In this example we have 9 point defects in crystals that contain arsenic and want to find one whose change in volume per atom is 2.008 %, within 0.100 %. The change in volume per atom is calculated for one candidate at a time, using PBEsol in the unnamed code. We can draw on earlier calculations here, since they give the distance to the site's neighbours of every candidate. The table that follows summarizes them.

| candidate | crystal structure | defect | mean distance to neighbours (Å) |
|---|---|---|---|
| In2AsN | R3m | Cd-doped, cell of 28 atoms | 2.379 |
| AlAuAsBr | Cc | Ga-doped, cell of 32 atoms | 2.655 |
| NiAs | Cmc2_1 | Sb-doped, cell of 36 atoms | 2.559 |
| AlGaInAsP2 | Cm | O-doped, cell of 36 atoms | 2.324 |
| AlGa2SbAs2 | P3m1 | 12.5% Zn | 2.519 |
| In7As4P3 | R3 | Se-doped, cell of 28 atoms | 2.733 |
| BaNi2As2O8 | R-3 | Al-doped, cell of 52 atoms | 1.913 |
| AlGaIn2Sb3As | Cm | Si-doped, cell of 32 atoms | 2.565 |
| OsAs2 | Pnnm | Sb-doped, cell of 24 atoms | 2.581 |

Earlier results for point defects in crystals that contain arsenic show that those with a larger distance to the site's neighbours mostly have a larger change in volume per atom as well, and we can use this to guide our choice.

1. The first candidate is Si-doped AlGaIn2Sb3As, and the calculation gives a change in volume per atom of -0.899 %.
2. This is too low, so we next try a crystal with a larger distance to the site's neighbours: Se-doped In7As4P3, whose distance to the site's neighbours is 2.733 Å. It gives 2.029 %.

This result, 2.029 % for Se-doped In7As4P3, is close enough to 2.008 %, so the search is complete after two runs.